**BN (zinc blende): finding the strain along [111] under uniaxial stress that gives the wanted mean nearest-neighbour distance**

Using PBEsol in GPAW, I searched for the strain along [111] under uniaxial stress at which BN (zinc blende) has a mean nearest-neighbour distance of 1.521 Å, within 0.002 Å. Settings other than -3, -1.5, 0, +1.5 and +3 % could not be run, so only those values are covered.

A first run at +1.5 % yields 1.562 Å. The value so far is too high. Since stretching a crystal usually moves its atoms apart, the next setting to try is -1.5 %, which gave 1.540 Å. Based on a straight line through the previous two runs, about -4.1 % should do it. Running at -3 %, the nearest option, gives 1.521 Å. So -3 % does it, giving 1.521 Å, within range of 1.521 Å, after three runs.